Which of 12 films that contain cobalt has a work function of 4.245 eV, within 0.030 eV? The work function is calculated for one candidate at a time, with PBEsol in GPAW.

The following table shows the mean nearest-neighbour distance for each candidate, taken from earlier calculations.

\begin{tabular}{lrrr}
\hline
candidate & crystal structure & film & mean nearest-neighbour distance (Å) \\
\hline
TiCoSi(010) & Pnma & 3.7 Å & 2.333 \\
Mn2Co2SiGe(11-20) & P-6m2 & 4.0 Å & 2.427 \\
CoPdGe(100) & P4/nmm & 8.9 Å & 2.390 \\
CoNiSi4(001) & C2/m & 12.9 Å & 2.287 \\
Fe2CoPd(110) & P4/mmm & 7.6 Å & 2.439 \\
CoWSi(100) & Pnma & 9.0 Å & 2.327 \\
FeCoSi(110) & – & 8 Å, Fe at the surface & 2.267 \\
YCo2Ge2(100) & I4/mmm & 3.9 Å & 2.393 \\
TiCo(110) & CsCl type & 6.2 Å & 2.467 \\
HfGaCo(10-10) & P-62m & 6.0 Å & 2.481 \\
CoAg(11-20) & R-3m & 8.0 Å & 2.477 \\
CoNiSi3Ge(11-20) & R3m & 7.6 Å & 2.324 \\
\hline
\end{tabular}

Earlier results for films that contain cobalt suggest a rule. A larger mean nearest-neighbour distance mostly comes with a smaller work function. Candidates were chosen with this in mind. The search starts with CoPdGe(100). The result is 4.723 eV. The value is too high. The search moves to a larger mean nearest-neighbour distance. HfGaCo(10-10), with 2.481 Å, gives 3.881 eV. By a linear estimate, the target lies at a mean nearest-neighbour distance of about 2.442 Å. The nearest candidate left is Fe2CoPd(110) (2.439 Å). It gives 4.803 eV. A linear estimate from the last two results gives a mean nearest-neighbour distance of about 2.464 Å. The closest remaining crystal is TiCo(110), at 2.467 Å. Its result is 4.252 eV. This is the crystal that was looked for. No further crystals were checked.